Using r2SCAN in GPAW 26.7.0, I calculate the Debye temperature of 8 crystals of space group P6_3/mmc one at a time until one reaches 445.8 K within 8.0 K.

The mean atomic mass of all candidates is known beforehand. It is given in the following table.

| candidate | mean atomic mass (u) |
|---|---|
| NaLiS | 20.7 |
| NaAuTe | 115.9 |
| RbLiS | 41.5 |
| KLiS | 26.0 |
| Na3Sb | 47.7 |
| C | 12.0 |
| NaBeAs | 35.6 |
| CsLiS | 57.3 |

Earlier results for crystals of space group P6_3/mmc show that those with a higher mean atomic mass mostly have a smaller value of Debye temperature. I use this to choose the next candidate.

The search begins with Na3Sb. Its Debye temperature is 242.1 K. That is too low, so I take a crystal with a lower mean atomic mass next: NaBeAs, whose mean atomic mass is 35.6 u. It gives 425.7 K. Too low, so I move to a lower mean atomic mass and pick KLiS (26.0 u). The result is 393.1 K. The rule of thumb fails for KLiS: its result is further from the target. So the mean atomic mass does not settle it, and I keep searching. To bring the value up, the next candidate has a lower mean atomic mass: NaLiS (20.7 u). It returns 450.6 K. This is the crystal I was looking for, so the search ends here.